Matching a required minimum direct gap within a set of crystals of three elements

From 11 crystals of three elements, a crystal is to be identified whose minimum direct gap is 2.0 eV, within 0.2 eV. The minimum direct gap is obtained one candidate at a time from LDA calculations in GPAW. Before these calculations, the structures were relaxed with r2SCAN. The following table gives the mean atomic mass of all candidates, as known beforehand.

```
candidate,structure,mean atomic mass (u)
CaPbO3,I4/mcm,59.1
TaCuN2,R-3m,68.1
InAlSb2,P3m1,96.3
HfSi3O8,P3m1,32.6
HfGe3O8,C2/m,43.7
Sc2InN3,P-3m1,41.1
Si5GeN8,Cc,23.2
YGaN2,C2/m,46.7
TiSi3O8,C2/m,21.7
KSn2Cl5,I4/mcm,56.7
HfTiSe4,P2_1/m,90.4
```

Among crystals of three elements, the minimum direct gap has in earlier results mostly fallen as the mean atomic mass rises, and the search is guided accordingly. The search begins with YGaN2. Its minimum direct gap is calculated to be 1.7 eV. The value is too low. Taking Sc2InN3 next, whose mean atomic mass is 41.1 u and thus lower, gives 2.0 eV. This crystal therefore satisfies the condition, and the search ends after two runs.